This search targets an in-plane stress of −1.86 GPa (within 0.30 GPa) for AlGa2InO6 (P-3m1), varying the biaxial strain in the (10-10) plane. All runs use MACE-MPA-0 in MACE. Runs can be performed at -1.5, -0.75, +0.75 and +1.5 %, but not at any intermediate setting.

At +0.75 %, the first result is 1.67 GPa. The result so far is too high. Since more stretching needs more tensile stress, we move to −1.5 %, which gives −3.45 GPa. By a linear estimate the target lies near −0.80 %. The nearest setting we can use is −0.75 %, which gives −1.70 GPa. This is within the tolerance, so the search ends here after three runs.